We seek a crystal among 8 crystals that contain aluminium with a Debye temperature of 278.8 K, within 10.0 K. The Debye temperature is computed for one candidate at a time. The calculations use PBEsol in VASP 6.6.1. Each candidate's volume per atom was calculated before. The values are listed here.

| candidate | structure | volume per atom (Å³) |
|---|---|---|
| Al2In2As3P | Amm2 | 24.7 |
| ZrAl2 | cubic Laves | 17.4 |
| AlNO4 | P3_221 | 9.8 |
| AlPt3 | Cu3Au type | 14.5 |
| Al4SbAs2P | Cm | 23.7 |
| Ti2AlW | P4/mmm | 15.8 |
| KAlSi | half-Heusler | 24.7 |
| AlSb | wurtzite | 29.3 |

Among crystals that contain aluminium, a larger volume per atom mostly goes with a lower Debye temperature. Earlier results show this. We use it to pick the next candidate.

1. First candidate: AlPt3, with a Debye temperature of 339.3 K.
2. Too high. The next candidate needs a larger volume per atom. We take ZrAl2, at 17.4 Å³. The result is 582.9 K.
3. This result of ZrAl2 runs against the guide. So the volume per atom is not the only thing that counts. We go on with the search. To lower the result, the next candidate needed a larger volume per atom. AlSb, with 29.3 Å³, gave 277.3 K.

That is the crystal we wanted. The search took three runs.